**Pressure as a means of setting the mean nearest-neighbour distance of Zr2TiSe5S (Cm)**

At which pressure does the mean nearest-neighbour distance of Zr2TiSe5S (Cm) reach 2.559 Å, within 0.001 Å? Calculations with PBE+D3(BJ) in VASP 6.6.1 are used to answer this. Calculations are available at 0, 1, 2 and 4 GPa and at no other settings.

We begin at 0 GPa, where the calculation yields 2.572 Å.

It is known that pressure usually brings the atoms closer together. Given a value that is too high, the search turns to 2 GPa, where the result is 2.559 Å.

Since this falls within the tolerance, the search is complete.